Setting the lattice parameter a of InP (zinc blende) by adjusting the share of P replaced by As

The task is to find the share of P replaced by As at which InP (zinc blende) has a lattice parameter a of 5.947 Å, to within 0.010 Å. The lattice parameter a is calculated with PBEsol in the unnamed code. We are restricted to runs at 0, 25, 50, 75 and 100 %.

The search begins with a run at 50 %, which gives 5.980 Å. Since the result is too high and one point alone does not give a direction, a second run follows at 75 %. The result is 6.036 Å. From a straight line through the two latest points, the target should be near 35 %. At 25 %, the nearest possible setting, we get 5.929 Å. The closest result is the one for 25 %, at 5.929 Å, but it is still outside the tolerance. The target of 5.947 Å lies between the results for the neighbouring settings 25 % and 50 %, and a straight line between those two results reaches it at about 34 %.